For MgCdTe2 (R3m), I determine with PET-OMat-S calculations in UPET the share of Cd replaced by Zn at which the density comes to 4.571 g/cm³ within 0.006 g/cm³. The settings available to me were 0, 25, 50, 75 and 100 %, and I have no results in between.

At 75 %, the first calculation yields 4.504 g/cm³. Since the result is too low and one run does not indicate the direction, I add a run at 50 %, which gives 4.539 g/cm³. A straight line through the last two runs reaches the target at about 27 %. The nearest available setting is 25 %, which gives 4.569 g/cm³. This matches the target of 4.571 g/cm³ within the tolerance, so I stopped the search after three runs.